At which biaxial strain in the (0001) plane does the density of SrCa2F6 (P-3m1) reach 3.60 g/cm³, within 0.01 g/cm³? Calculations with PBE in CP2K 2026.2 are used to find it. Only the settings -3.6, -2.4, -1.2 and 0 % are available for runs.

Starting at 0 % gives 3.47 g/cm³. The current value is too low. Since stretching a crystal usually lowers its density, the next run uses −2.4 %, which gives 3.56 g/cm³. The last two results, joined by a straight line, reach the target at about −3.5 %. At −3.6 %, the nearest available setting, the result is 3.60 g/cm³. This is within the tolerance, and the search ends after three runs.